At which pressure does the product of resistivity and mean free path of NbC (rock salt) reach 7.14 ×10⁻¹⁶ Ω m², within 0.01 ×10⁻¹⁶ Ω m²? Calculations with RPBE in VASP are used to answer this. Calculations are available at 0, 1.5, 3 and 6 GPa and at no other settings.

At 0 GPa, the starting point, the result is 7.23 ×10⁻¹⁶ Ω m².

The first run was placed at one end of the range of settings, and its result came out too high. Only settings on one side are left to try, so the search moves to 3 GPa, which gives 7.18 ×10⁻¹⁶ Ω m².

Drawing a straight line through the two latest points, one expects the target at roughly 5.4 GPa. At 6 GPa, the nearest setting available, the calculation gives 7.14 ×10⁻¹⁶ Ω m².

That is close enough to the target of 7.14 ×10⁻¹⁶ Ω m², so no further run is needed.